Which of 15 crystals that contain silicon has an effective hole mass of 1.7 mₑ, within 0.1 mₑ? The candidates were calculated one at a time with PBE in Quantum ESPRESSO to answer this. The table below lists the band gap of each candidate, as known from earlier calculations.

\begin{tabular}{lrr}
\hline
candidate & structure & band gap (eV) \\
\hline
ZnSiN2 & R-3m & 2.2 \\
TiSiSn2O8 & Pm & 1.5 \\
SiC & zinc blende & 1.4 \\
TiSiC2 & R3m & 1.3 \\
TiSiC2 & P-4m2 & 0.4 \\
In2SiO5 & Pnma & 2.1 \\
NaLiSi2Ge2N6 & Cm & 3.3 \\
HfSi4GeN8 & Pm & 2.8 \\
Zr2Pt2SiGe & R3m & 1.3 \\
Zr2SiGeO8 & I-4m2 & 4.6 \\
Ti2Si3C5 & R3m & 1.0 \\
HfSi3Ge2N8 & Cm & 1.5 \\
Si7Sn & I-42m & 0.5 \\
SiPb2O4 & I4/mmm & 1.3 \\
SiGeO4 & I4\_1md & 2.7 \\
\hline
\end{tabular}

For crystals that contain silicon, previous results indicate that the effective hole mass is mostly larger when the band gap is larger, and the search made use of this.

The search begins with HfSi3Ge2N8, which gives an effective hole mass of 0.6 mₑ.

Being too low, the result leads to HfSi4GeN8, a candidate with a larger band gap of 2.8 eV. Its calculation gives 1.3 mₑ.

Drawing a straight line through the last two points gives a band gap of roughly 3.5 eV for the target, and the nearest remaining candidate, NaLiSi2Ge2N6 (3.3 eV), yields 1.6 mₑ.

The value is close enough to 1.7 mₑ to identify this crystal as the one sought, after three runs.